### Selecting a crystal by its electron affinity from among films with (11-20) faces

We search 12 films with (11-20) faces for one whose electron affinity equals 3.645 eV within 0.100 eV. Each candidate requires a calculation with PBEsol, carried out in the unnamed plane-wave code. The following table gives the band gap of the candidates, as obtained in earlier calculations.

| candidate | crystal structure | film | band gap (eV) |
|---|---|---|---|
| ZnSe(11-20) | R3m | 6.0 Å | 2.2 |
| Zn2Cd3Se2S3(11-20) | R3m | 6.1 Å | 1.8 |
| Zn5Te2Se2S(11-20) | R3m | 4.1 Å | 2.5 |
| InHgPSe(11-20) | R3m | 8.4 Å | 1.0 |
| AlInAsP(11-20) | R3m | 4.1 Å | 1.9 |
| Al4SbP3(11-20) | R3m | 8.0 Å | 0.8 |
| Ga5As3P2(11-20) | R3m | 7.9 Å | 1.0 |
| MgHgTe2(11-20) | R3m | 6.9 Å | 1.3 |
| Ga3As2P(11-20) | P3m1 | 7.9 Å | 1.0 |
| CsCd4As3(11-20) | R-3m | 9.0 Å | 0.2 |
| RbSrCO3F(11-20) | P-6m2 | 13.2 Å | 3.7 |
| KClO3(11-20) | R3m | 11.4 Å | 5.3 |

In earlier results for films with (11-20) faces, the band gap and the electron affinity mostly move in opposite directions: a larger band gap goes with a smaller electron affinity. This is used to select the next candidate. We begin with Al4SbP3(11-20), which gives 4.412 eV. This is too high, so a crystal with a larger band gap is chosen next: Zn2Cd3Se2S3(11-20), with a band gap of 1.8 eV. It gives 4.003 eV. The last two results indicate, by a linear estimate, a band gap of roughly 2.7 eV. Among those left, Zn5Te2Se2S(11-20) with 2.5 eV is nearest, and its result is 3.149 eV. According to a straight line through the last two points, the target lies at a band gap of about 2.1 eV. The remaining candidate closest to this is ZnSe(11-20) (2.2 eV), giving 3.631 eV. Since this is within the tolerance, this crystal is the one that was looked for.